Finding the share of Ti replaced by Sr at which Ti (hcp) reaches a target distance to the site's neighbours

Problem: for Ti (hcp), which share of Ti replaced by Sr brings the distance to the site's neighbours to 3.034 Å within 0.005 Å? Each trial is a MACE-MPA-0 calculation in MACE. The available settings are limited to 0, 2.08, 3.12 and 5.56 %.

A first run at 0 % yields 2.902 Å. Since the first run sat at the end of the range and came out too low, the search can move in one direction only. Step: 3.12 %, giving 3.049 Å.

The results at 0 % and 3.12 % bracket the target. The next run is at 2.08 %, in between, and gives 3.037 Å. Close enough to 3.034 Å, within the tolerance. Done.

The complete sequence of runs is given in the table that follows.

| share replaced (%) | mean distance to neighbours (Å) |
|---|---|
| 0 | 2.902 |
| 3.12 | 3.049 |
| 2.08 | 3.037 |